The task is to find the biaxial strain in the (110) plane at which the mean nearest-neighbour distance of KNbO3 (cubic perovskite) reaches 2.151 Å, within 0.002 Å. PBEsol calculations in CP2K provide the answer. The available runs cover -2.25, -1.5, -0.75 and 0 % and no settings in between.

The first run, at 0 %, gives 2.169 Å. The current result is too high, and stretching a crystal usually moves its atoms apart. The search therefore tries -1.5 % next and obtains 2.146 Å. The target lies between the results at -1.5 % and 0 %, so the next run uses -0.75 %, between them. It gives 2.157 Å. No setting meets the tolerance. The target of 2.151 Å lies between the results for the neighbouring settings -1.5 % and -0.75 %, but neither result comes close enough. The nearer one is -1.5 %, with 2.146 Å, and a straight line between the two results reaches the target at about -1.16 %.

The table below lists every run described above, in the order we made them.

```
strain (%)  mean nearest-neighbour distance (Å)
0                                         2.169
-1.5                                      2.146
-0.75                                     2.157
```